Exercise: a search through point defects in crystals that contain tungsten for a chosen change in volume per atom

We have 13 point defects in crystals that contain tungsten and want the one with a change in volume per atom of 2.0 %, allowing 0.1 %. The change in volume per atom is calculated with PBE+D3(BJ) in the unnamed code for one candidate at a time. From earlier calculations we already know the distance to the site's neighbours of every candidate. Here they are:

| candidate | crystal structure | defect | mean distance to neighbours (Å) |
|---|---|---|---|
| W4Te3Se5 | Cm | Cl-doped, cell of 24 atoms | 2.50 |
| V2W2SeS7 | Pm | 14.3% Cl | 2.41 |
| ReW3S8 | Pmm2 | 6.25% Cl | 2.67 |
| WMoSe4 | C2/m | Bi-doped, cell of 24 atoms | 2.76 |
| NbWTe2Se2 | P-6m2 | P-doped, cell of 24 atoms | 2.44 |
| Nb2WMoS8 | Pmm2 | Ga-doped, cell of 48 atoms | 2.49 |
| WMo3Se4S4 | Cm | 16.7% V | 2.39 |
| W3MoTe8 | Pm | As-doped, cell of 24 atoms | 2.60 |
| W4Se5S3 | Cm | As-doped, cell of 24 atoms | 2.55 |
| WMoS4 | P-3m1 | Br-doped, cell of 48 atoms | 2.63 |
| TaW2MoS8 | Pmm2 | 12.5% Nb | 2.45 |
| WMo3S8 | Pmm2 | Sb-doped, cell of 24 atoms | 2.77 |
| W4SeS7 | P3m1 | Nb-doped, cell of 48 atoms | 2.44 |

Among point defects in crystals that contain tungsten, earlier results show the change in volume per atom mostly rising with the distance to the site's neighbours: a larger distance to the site's neighbours usually means a larger change in volume per atom. This guides the search.

Starting with WMo3Se4S4 with 16.7% V, we get a change in volume per atom of -0.9 %. Too low. Next is As-doped W3MoTe8, whose distance to the site's neighbours is larger, at 2.60 Å. Its result is -1.7 %. The result for As-doped W3MoTe8 is further off, although the rule of thumb said otherwise. This shows that the distance to the site's neighbours does not tell the whole story. We go on. We need a higher result, which points to a larger distance to the site's neighbours. Sb-doped WMo3S8, with 2.77 Å, gives 2.2 %. From a linear estimate based on the last two runs, the target should lie at a distance to the site's neighbours near 2.76 Å. The closest candidate left is Bi-doped WMoSe4, with 2.76 Å. Its result is 5.1 %. This goes against the rule of thumb: Bi-doped WMoSe4 takes us further from the target. Clearly the distance to the site's neighbours is not the only factor, and the search goes on. We need a lower result, which points to a smaller distance to the site's neighbours. Br-doped WMoS4, with 2.63 Å, gives 0.4 %. A linear estimate gives a distance to the site's neighbours of about 2.67 Å for the target. The nearest remaining candidate is ReW3S8 with 6.25% Cl (2.67 Å), which gives 2.0 %. That is close enough to the target of 2.0 %, so the search ends with this crystal after six runs.